### Finding the biaxial strain in the (010) plane that gives ZnCdSn4O10 (Amm2) the wanted volume per atom

The goal is a volume per atom of 13.952 Å³ for ZnCdSn4O10 (Amm2), with a tolerance of 0.030 Å³, and the setting we vary is the biaxial strain in the (010) plane. Each run is a MACE-MPA-0 calculation in MACE. The set of possible runs is limited to -2, -1, 0, +1 and +2 %.

We start at 0 % and get 14.099 Å³. The value so far is too high. We know that stretching a crystal usually gives it more volume, so the next setting should lie on the side that corrects this. That points to -1 %, which gives 13.953 Å³. That is within the tolerance, so the search ends here, after two runs.